This search asks which of 11 films that contain aluminium reaches a band gap of 1.16 eV, within 0.08 eV. The band gap is computed for a single candidate at each step, with PBE in VASP.

For each candidate, the mean nearest-neighbour distance is known from earlier calculations and appears below.

| candidate | crystal structure | film | mean nearest-neighbour distance (Å) |
|---|---|---|---|
| Nb3Al8(110) | C2/m | 10.6 Å | 2.7069 |
| Al2AsP(11-20) | P3m1 | 4.0 Å | 2.3402 |
| AlIn2AsP2(100) | Imm2 | 8.3 Å | 2.4493 |
| AlNiPdBi(100) | Pmn2_1 | 8.3 Å | 2.5250 |
| AlSb(11-20) | wurtzite | 6.6 Å | 2.6754 |
| Al8SbAs4P2N(11-20) | – | 8 Å, N at the surface | 2.3035 |
| Al3GaPN3(11-20) | P3m1 | 8.3 Å | 1.9294 |
| Al5In(010) | C2/m | 4.5 Å | 2.9462 |
| Al2Cu(100) | – | 13 Å, Cu at the surface | 2.6333 |
| AlGaO3(11-20) | R-3 | 4.9 Å | 1.8463 |
| AlIn4As3P2(11-20) | R3m | 8.5 Å | 2.5433 |

In earlier results for films that contain aluminium, mean nearest-neighbour distance and band gap mostly move in opposite directions: a larger mean nearest-neighbour distance tends to mean a smaller band gap.

1. Our first calculation is for Nb3Al8(110), and it gives a band gap of 0.00 eV.
2. With the result below the target, the next choice is Al8SbAs4P2N(11-20), which has a smaller mean nearest-neighbour distance of 2.3035 Å. Its result is 1.24 eV.

This crystal is the one we were looking for, and the search stops here.